The task is to find, among 8 crystals that contain nitrogen, one with a maximum zone-centre phonon frequency without LO shift of 531.32 cm⁻¹, give or take 9.00 cm⁻¹. Candidates are calculated one by one with HSEsol in the unnamed plane-wave code.

The table that follows sets out the mean nearest-neighbour distance for each candidate, taken from earlier calculations.

```
candidate         mean nearest-neighbour distance (Å)
Y3ZnN (Pm-3m)                                   2.561
Hf2N (CdI2 type)                                2.241
CuBC4N4 (P-43m)                                 1.268
Y3MgN (Pm-3m)                                   2.621
Zr2N (CdI2 type)                                2.252
Y3CdN (Pm-3m)                                   2.589
NbN (WC type)                                   2.205
Y3CuN (Pm-3m)                                   2.547
```

Among crystals that contain nitrogen, a larger mean nearest-neighbour distance has usually gone together with a lower maximum zone-centre phonon frequency without LO shift. That pattern steers the search.

The search opens with Y3MgN, and the result is 330.12 cm⁻¹.

The last result is too low. Going to a smaller mean nearest-neighbour distance means Y3CuN, with 2.547 Å, and its result is 378.08 cm⁻¹.

Too low, so we turn to a smaller mean nearest-neighbour distance, choosing Zr2N (2.252 Å), which gives 527.41 cm⁻¹.

This is the crystal being sought, so the search ends here.